For Ta2WMoP4 (Pmm2), the uniaxial stress should come to 1.879 GPa, within 0.200 GPa, and the task is to find the strain along [100] under uniaxial stress that does this. Calculations are made with r2SCAN in VASP. Runs are possible only at the following settings: -1, -0.5, +0.5 and +1 %.

The run at +1 % comes out at 2.409 GPa.

So far the result is too high. It is known that more stretching needs more tensile stress. That points to +0.5 % as the next setting, and it gives 1.213 GPa.

The search ends without a match. The target of 1.879 GPa lies between the results of +0.5 % and +1 %, which are neighbours among the available settings, yet both fall outside the tolerance. +1 % comes closest, at 2.409 GPa. Interpolating linearly between the two gives about +0.78 % for the target.